Here the pressure is varied until the lattice thermal conductivity at 300 K of NaCoO2 (R-3m) comes to 42.14 W/(m K), allowing 0.80 W/(m K) either way. Each run is a PET-OMAD-S calculation in UPET. Of all the settings one might want, only 0, 2.5, 5, 7.5 and 10 GPa can actually be computed.

A first run at 0 GPa comes out at 30.86 W/(m K). The first run used a setting at one end of the range, and its value came out too low. That leaves only the settings on one side, so the next run uses 5 GPa. It gives 36.51 W/(m K). Fitting a straight line to the last two runs gives roughly 10.0 GPa. Taking the nearest available setting, 10 GPa, the result is 47.43 W/(m K). From a straight line through the two most recent results, the target should be at about 7.6 GPa. The run at 7.5 GPa, as close as possible to that, gives 41.78 W/(m K). That is within tolerance of the target, so the search stops here.